## Which thickness of a film with (10-10) faces gives MgSc2N (P6_3/mmc) the surface energy I wanted

I wanted to find the thickness of a film with (10-10) faces at which MgSc2N (P6_3/mmc) has a surface energy of 1.600 J/m², give or take 0.005 J/m², and used r2SCAN+rVV10 in the unnamed plane-wave code to get there. Keep in mind that I can only compute at 5.5, 8.3, 11.1 and 13.9 Å.

At 13.9 Å the first calculation gives 1.621 J/m². With the first run placed at one end of the range of settings and its result too high, all remaining candidates lie on a single side. Among them, 11.1 Å comes next, and it gives 1.612 J/m². That step went the right way but not far enough, so I went further, to 5.5 Å. It gives 1.495 J/m². The results at 5.5 Å and 11.1 Å are on either side of the target, so I picked 8.3 Å in between and got 1.600 J/m². That meets the target within the tolerance, after four runs.